Which crystal has a band gap of 0.77 eV, within 0.03 eV? There are 9 crystals of three elements to choose from. We calculate the band gap for one at a time, with MS0 in VASP 6.6.1. The crystal structures were relaxed beforehand with HSE06. We start from the mean atomic mass, which is known for all candidates:

```
candidate  structure  mean atomic mass (u)
HfTiSe4           Pc                    90
HfTi3Se8          P1                    79
AlWO4           C2/m                    46
GaAlSb2        I-42d                    85
InAgSe2        I-42d                    95
Hf3TiSe8          P1                   101
AlSiP3          Pnma                    30
Ag3AsS4       Pmn2_1                    66
AlAgSe2        I-42d                    73
```

Among crystals of three elements, a higher mean atomic mass mostly goes with a smaller band gap. This is known from earlier results, and it guides our choice.

The search begins with AlWO4, which gives 1.28 eV. The result lies above the target. So we turn to AlAgSe2, which has a higher mean atomic mass of 73 u. Its value is 1.78 eV. The value for AlAgSe2 went away from the target. The mean atomic mass is clearly not the only factor. The search continues. We are too high. A crystal with a higher mean atomic mass should help. Hf3TiSe8 has 101 u and gives 0.75 eV. This crystal is the one we were looking for.